Matching a target mean nearest-neighbour distance within crystals of space group Immm

I search 12 crystals of space group Immm for a mean nearest-neighbour distance of 2.246 Å, within 0.020 Å, calculating each candidate in turn with rev-vdW-DF2 in CP2K 2026.2.

The candidates and their known mean atomic mass are as follows.

```
candidate  mean atomic mass (u)
Li2PtO2                    48.2
ZrHf4N5                    87.5
ZrHf4C5                    86.5
VPt2                      147.0
YGa2N3                     45.1
YIn2N3                     60.1
Na2PtO2                    54.6
Ti2NbN3                    38.4
Li2NiO2                    20.9
TaNb2C3                    67.1
YAl2N3                     30.8
YSc2N3                     36.8
```

In earlier results for crystals of space group Immm, the mean nearest-neighbour distance was mostly larger when the mean atomic mass was higher. This guides the search.

For Li2PtO2, the first candidate, the mean nearest-neighbour distance comes out as 1.973 Å.

Below the target. A crystal with a higher mean atomic mass comes next, ZrHf4N5 with 87.5 u, giving 2.246 Å.

This is the crystal I was looking for, so the search ends here.